Among 10 crystals of two elements, I searched for one with a maximum zone-centre phonon frequency without LO shift of 996.9 cm⁻¹, to within 30.0 cm⁻¹, calculating candidates one by one with PET-OMat-S in UPET. Below is the volume per atom of each candidate, taken from earlier calculations.

```
candidate          volume per atom (Å³)
ZnCu (CsCl type)                  12.96
Al7Cd (P4/mmm)                    17.40
Ga3W2 (P4/m)                      15.62
Mn4H5 (P-42m)                      7.61
Co7Rh (Fmmm)                      11.38
VAu3 (Cu3Au type)                 17.53
Cr6C5 (C2/m)                       9.28
In2Pd3 (R-3m)                     17.89
Cu3Ru (R-3m)                      12.51
WMo8 (I4/mmm)                     15.83
```

I rely on a trend seen in earlier results for crystals of two elements: those with a larger volume per atom mostly have a lower maximum zone-centre phonon frequency without LO shift. My first calculation is for Cu3Ru. The result is 246.4 cm⁻¹. Too low, so I move to a smaller volume per atom and pick Mn4H5 (7.61 Å³). The result is 1251.9 cm⁻¹. Drawing a straight line through the two most recent results, the target corresponds to a volume per atom of roughly 8.85 Å³. Of the candidates left, Cr6C5 (9.28 Å³) is nearest, and its result is 850.3 cm⁻¹. The search did not reach 996.9 cm⁻¹. Based on what I have computed and on the rule behind the search, the volume per atom should be somewhere between 7.61 Å³ and 9.28 Å³. None of the untested candidates lies in that range. My closest result is 850.3 cm⁻¹, which I obtained for Cr6C5.